Aim of this series: the biaxial strain in the (001) plane giving InN (rock salt) a maximum zone-centre phonon frequency without LO shift of 295.5 cm⁻¹ within 4.0 cm⁻¹, found from runs with SevenNet-l3i5 in SevenNet. Runs were possible only at -2.4, -1.6, -0.8 and 0 %.

Started at 0 %. Result: 263.4 cm⁻¹.
The result of the first run, made at an end of the range of settings, was too low. That left only the settings on one side. −1.6 % was tried next and gave 324.6 cm⁻¹.
A straight line through the last two runs reached the target at about −0.84 %. The nearest available setting was −0.8 %, which gave 294.5 cm⁻¹.
The search ended here, since the result was inside the tolerance. Total: three runs.